# Share of Mg replaced by Zn as a route to a target band gap in MgWN2 (P6_3/mmc)

At which share of Mg replaced by Zn does the band gap of MgWN2 (P6_3/mmc) reach 0.49 eV, within 0.04 eV? Calculations with PBEsol in VASP 6.6.1 answer this. Runs could be performed at 0, 25, 50, 75 and 100 % and at no other settings.

The first run, at 100 %, gives 0.23 eV. With the first run placed at the extreme end of the range and its result too low, the search could only move in one direction. 50 % was therefore tried next, giving 0.47 eV. That result is within the tolerance, and no further runs were needed.